This search concerns Al2SbAs (R3m): which share of As replaced by P gives a maximum zone-centre vibration frequency of 386.1 cm⁻¹, within 3.0 cm⁻¹? Each run is a PBE calculation in the unnamed code. Only the settings 0, 33.3, 66.7 and 100 % are available, so the search is limited to these values.

The first run, at 100 %, gives 404.0 cm⁻¹. The value from the first run, made at the extreme setting, is too high. With only one direction left, we take 33.3 % next. The result is 385.5 cm⁻¹.

That is within the tolerance, and the search ends after two runs. For exactly 386.1 cm⁻¹, interpolation between the runs suggests a setting of about 35.5 %.